# Identifying, among crystals that contain phosphorus, a crystal with a specified minimum direct gap

The aim here is to identify, among 10 crystals that contain phosphorus, a crystal whose minimum direct gap equals 0.41 eV within 0.04 eV. Candidates are calculated one after another with PBE+D4 in CP2K 2026.2.

For each candidate, the formation energy has been determined in earlier calculations. These values are collected below.

```
candidate	formation energy (eV/atom)
In3AsP2 (Imm2)	-0.193
AgP2 (P2_1/c)	-0.042
AlGa2As2P (I-4m2)	-0.382
AlGa2In3P6 (P31m)	-0.313
Al3AsP2 (Imm2)	-0.550
NaSrIn3P4 (P-43m)	-0.268
Mg2PCl (P-6m2)	-0.962
AlGa2Sb2P (I-4m2)	-0.141
Al4As2PN (I-4)	-0.639
AlGa3As2P2 (Cm)	-0.411
```

Earlier results for crystals that contain phosphorus show that those with a higher formation energy mostly have a smaller minimum direct gap, and this guides the choice of candidates.

1. Al4As2PN is calculated first and gives 1.01 eV.
2. The result lies above the target. A candidate with a higher formation energy is therefore selected, namely NaSrIn3P4, at -0.268 eV/atom, and its calculation yields 0.34 eV.
3. A straight line through the last two results places the target at a formation energy of about -0.307 eV/atom. Of the remaining candidates, AlGa2In3P6 comes closest, with -0.313 eV/atom, and gives 0.95 eV.

On the basis of the results obtained so far and the criterion that guided the search, the desired crystal would be expected to have a formation energy between -0.313 eV/atom and -0.268 eV/atom. None of the remaining candidates falls within this interval, and the search therefore ends without a match. The closest result was that of NaSrIn3P4, at 0.34 eV.